# Adjustment of the maximum zone-centre phonon frequency without LO shift of C (single layer) by strain along the line at right angles to a shortest lattice vector under uniaxial stress

This entry records the search for the strain along the line at right angles to a shortest lattice vector under uniaxial stress at which the maximum zone-centre phonon frequency without LO shift of C (single layer) reaches 1175.61 cm⁻¹, within 0.20 cm⁻¹. Each run is a CHGNet 0.3.0 calculation performed in the chgnet package. Calculations are available only at the following settings: 0, +1, +2 and +4 %.

The search begins at 0 %, where the result is 1228.88 cm⁻¹.

At the extreme setting used first, the value was too high. This leaves only the settings on one side to be tried. The run at +1 % gives 1179.34 cm⁻¹.

The direction of the last step was correct, but its size was too small. Continuing in the same direction, the run at +4 % gives 1175.55 cm⁻¹.

The deviation from the target is within the tolerance, and the search stops here.

If the runs are interpolated, a value of precisely 1175.61 cm⁻¹ corresponds to a setting of approximately +3.95 %.

A complete list of the runs, arranged in the order in which they were made, is given in the table below.

| strain (%) | max. phonon at Γ, no LO shift (cm⁻¹) |
|---|---|
| 0 | 1228.88 |
| 1 | 1179.34 |
| 4 | 1175.55 |